## Biaxial strain in the (100) plane as a control on the density of Zn3Sn2PbP6 (P-4m2)

The question here concerns Zn3Sn2PbP6 (P-4m2): for what biaxial strain in the (100) plane is its density equal to 5.010 g/cm³, within 0.010 g/cm³? I address it with SevenNet-l3i5, as implemented in SevenNet 0.13.0. Calculations are available only at the following settings: -3.6, -2.4, -1.2 and 0 %.

The first run, at 0 %, gives 4.788 g/cm³. It is known that stretching a crystal usually lowers its density. With the current value too low, this points me towards −1.2 %, where the result is 4.863 g/cm³. Drawing a straight line through the two most recent points, I expect the target at about −3.6 %. The nearest setting I can use is −3.6 %, giving 5.016 g/cm³. This meets the target of 5.010 g/cm³ within the tolerance, which concludes the search.

The following table gathers the runs described above in the order in which they were made.

| strain (%) | density (g/cm³) |
|---|---|
| 0 | 4.788 |
| −1.2 | 4.863 |
| −3.6 | 5.016 |